Among 9 films with (11-20) faces that contain nickel, we look for one with a surface energy of 1.237 J/m², to within 0.030 J/m². Each candidate is calculated in turn with EAM, using LAMMPS. For each candidate the mean nearest-neighbour distance is known from earlier calculations, and the values are as follows.

\begin{tabular}{lrrr}
\hline
candidate & crystal structure & film & mean nearest-neighbour distance (Å) \\
\hline
FeNi(11-20) & WC type & 3.7 Å & 2.431 \\
AlNiCu2(11-20) & P3m1 & 4.0 Å & 2.513 \\
Ni4PdPt2(11-20) & R3m & 4.0 Å & 2.505 \\
Al2NiCuPt(11-20) & P3m1 & 4.1 Å & 2.544 \\
Fe3CoNiPt(11-20) & P3m1 & 6.0 Å & 2.416 \\
FeCoNi(11-20) & P3m1 & 10.0 Å & 2.422 \\
Al6Ni(11-20) & R-3m & 4.2 Å & 2.682 \\
Co2NiPd(11-20) & R-3m & 6.4 Å & 2.476 \\
Ni6Pt(11-20) & R-3m & 3.8 Å & 2.472 \\
\hline
\end{tabular}

We are guided by earlier results for films with (11-20) faces that contain nickel, in which those with a larger mean nearest-neighbour distance mostly show a lower surface energy.

The search begins with Fe3CoNiPt(11-20), whose surface energy turns out to be 2.123 J/m². That is too high, so we turn to a crystal with a larger mean nearest-neighbour distance: Al6Ni(11-20), whose mean nearest-neighbour distance is 2.682 Å. It gives 1.218 J/m². The search is complete after two runs, since this crystal meets the requirement.